### Biaxial strain in the (001) plane as a control on the band gap of MgTi2O5 (Cmcm)

Using PBE in GPAW, we look for the biaxial strain in the (001) plane that brings the band gap of MgTi2O5 (Cmcm) to 2.740 eV, allowing a tolerance of 0.010 eV. No settings other than 0, +1, +2 and +3 % were considered in the runs.

At 0 %, the initial run returns 2.812 eV.

With the extreme setting already giving too high a value, the search can only proceed in one direction. The next run therefore uses +2 %, and the value it gives is 2.671 eV.

From a linear estimate based on the last two runs, the target should lie near +1.0 %. A run at the nearest available setting, +1 %, gives 2.743 eV.

That result is close enough to the target, so no further runs are needed. In total the search took three runs.